## On the pressure needed for a given volume per atom in TaPb2BiO6 (P4/mmm)

Calculations with r2SCAN in VASP are used to find at which pressure the volume per atom of TaPb2BiO6 (P4/mmm) comes to 15.158 Å³, within 0.050 Å³. Runs could be performed at 0, 2, 4, 6 and 8 GPa and at no other settings.

A first calculation at 8 GPa gives 14.439 Å³. The value so far was too low. Since pressure lowers the volume per atom, the next run moved to 6 GPa, which gave 14.618 Å³. A straight line through the last two runs reaches the target at about 0.0 GPa. The nearest available setting is 0 GPa, which gives 15.259 Å³.

The runs at 0 GPa and 6 GPa lie on either side of the target. At 4 GPa, between them, the value is 14.812 Å³. Since the results at 0 GPa and 4 GPa bracket the target, 2 GPa, which lies between them, comes next and gives 15.024 Å³. Although the results for 0 GPa and 2 GPa enclose the target of 15.158 Å³, neither lies within the tolerance, and no setting between them is available. The nearer one, 0 GPa, gives 15.259 Å³. Interpolating linearly suggests a setting of about 0.9 GPa.